The question is this. Which of 10 crystals that contain bismuth has a transverse speed of sound of 2.885 km/s, within 0.070 km/s? The transverse speed of sound is calculated for one candidate at a time, with SevenNet-l3i5+D3(BJ) in SevenNet.

We begin with known results. Earlier calculations provide the mean nearest-neighbour distance of each candidate, as listed below.

```
candidate           mean nearest-neighbour distance (Å)
TaBi2AsO8 (P2/c)                                   1.89
Al2GaBi3 (Imm2)                                    2.76
Mg3Bi2 (P-3m1)                                     2.95
LiBiSCl2 (Cmcm)                                    2.53
AlGaBi2O6 (R3)                                     2.01
GeSnBi2O7 (Imma)                                   2.06
LaScFeBiO6 (R3)                                    2.10
Ca4BiAsO (Cmcm)                                    2.63
LaAl2BiO6 (P4/mmm)                                 2.05
Hg3BiSbS2Cl8 (Cm)                                  2.56
```

The choice is guided by a trend. For crystals that contain bismuth, those with a larger mean nearest-neighbour distance mostly show a lower transverse speed of sound.

A first calculation, for Ca4BiAsO, gives a transverse speed of sound of 2.021 km/s.

Too low. We move to a smaller mean nearest-neighbour distance and select LaScFeBiO6, with 2.10 Å. There the value is 2.926 km/s.

The search is complete after two runs. This is the crystal sought.